Which of 14 crystals of two elements has a Debye temperature of 240.71 K within 10.00 K? Candidates are calculated one after the other with optB88-vdW in VASP.

Values of mean nearest-neighbour distance for each candidate, from earlier calculations, are listed below.

```
candidate,structure,mean nearest-neighbour distance (Å)
AlCo,CsCl type,2.4629
Fe3As,Cu3Au type,2.6064
GeTe,NiAs type,3.0471
InP,wurtzite,2.5755
YIn3,Cu3Au type,3.2823
TaIr3,Cu3Au type,2.7805
Al2Co,antifluorite,2.4441
Li2Te,antifluorite,2.8207
SnO2,rutile,2.0810
GaSb,zinc blende,2.6862
ScCd,CsCl type,3.0471
Al2Au,antifluorite,2.6221
AlNi,P4/mmm,2.5004
CuAu3,Cu3Au type,2.8623
```

For crystals of two elements, earlier results indicate that a larger mean nearest-neighbour distance mostly goes with a lower Debye temperature. The next candidate is chosen on this basis.

The search starts with CuAu3, which gives 166.88 K. The result falls short of the target. The next candidate has a smaller mean nearest-neighbour distance: GaSb (2.6862 Å), which gives 243.11 K. This meets the target of 240.71 K, so the search ends with this crystal after two runs.